Goal: a uniaxial stress of −0.9 GPa for Sb (R-3m), within 0.1 GPa, by adjusting the strain along [0001] under uniaxial stress. All runs use PBE in GPAW. Runs are possible at -2.4, -1.2, +1.2 and +2.4 %, and at no settings outside this list.

At +2.4 %, the first calculation yields 0.6 GPa. At this point the result was too high. It is known that more stretching needs more tensile stress, so the next run used −1.2 % and gave −0.4 GPa. A linear estimate from the last two runs puts the target near −3.0 %, so I run at −2.4 %, the closest setting available. It gives −0.8 GPa. With that, the target is met and no further runs are needed.